The candidates are 14 crystals of four elements, and the target is a density of 7.988 g/cm³, within 0.200 g/cm³. Calculations with r2SCAN+rVV10 in VASP treat them one at a time.

Known values of mean atomic mass for the candidates are as follows.

```
candidate           mean atomic mass (u)
Ca2SnPBr3 (P4/mmm)                    67
ZrTi2Si2Ge (Cmmm)                     53
PtWSe2S2 (C2/m)                      100
Na4PtRuSb4 (C2/m)                     88
HfPd4Te5Se5 (P3m1)                   109
La2FeBiO6 (R-3)                       64
Pt2TeSe2S (P3m1)                     118
WMoTeSe3 (P-3m1)                     107
CdSnTeSe (Pm)                        109
InBSbAs (R3m)                         81
Al4TeSe2S (P3m1)                      53
Li2BiSbS4 (Pmma)                      59
LiLuRhSb (F-43m)                     102
SnSb2TeSe3 (P1)                      104
```

Among crystals of four elements, a higher mean atomic mass mostly goes with a higher density, according to earlier results. The search uses this trend to pick the next candidate.

1. First, InBSbAs is calculated, giving a density of 6.229 g/cm³.
2. With the result below the target, the search moves to a higher mean atomic mass and takes LiLuRhSb (102 u), which gives 9.740 g/cm³.
3. Joining the last two points by a straight line gives about 92 u as the mean atomic mass for the target. Among those left, Na4PtRuSb4 at 88 u is nearest, with a result of 5.849 g/cm³.
4. A linear estimate from the last two results places the target near a mean atomic mass of 96 u. The closest remaining candidate is PtWSe2S2 (100 u), which yields 8.037 g/cm³.

PtWSe2S2 meets the target with 8.037 g/cm³, after four runs.